At which pressure does the volume per atom of SrHfO3 (cubic perovskite) come to 13.895 Å³, within 0.030 Å³? We answer this with PBE calculations in GPAW 26.7.0. At present, runs can be done only at 0, 3, 6 and 9 GPa.

At 0 GPa, the first run gives 14.358 Å³. It is known that pressure lowers the volume per atom. With the value too high, the next setting is 6 GPa, and it gives 13.875 Å³. The run at 6 GPa gives 13.875 Å³, which meets the target. The search ends after two runs.